## Finding the pressure at which Fe (bcc) reaches a target density

The density of Fe (bcc) should come to 8.26 g/cm³, within 0.02 g/cm³. Calculations in VASP with RPBE show at which pressure this happens. Runs are possible only at 0, 2, 4, 6 and 8 GPa.

The first try uses 0 GPa and yields 7.92 g/cm³. The value so far is too low. Since pressure raises the density, the next run uses 4 GPa. It gives 8.09 g/cm³. A linear estimate places the target at about 8.0 GPa. Since 8 GPa is the nearest available setting, the next run uses it and gives 8.25 g/cm³. This meets the target of 8.26 g/cm³ within the tolerance, and the search stops.

The table below lists all runs in the order in which they were made.

```
pressure (GPa),density (g/cm³)
0,7.92
4,8.09
8,8.25
```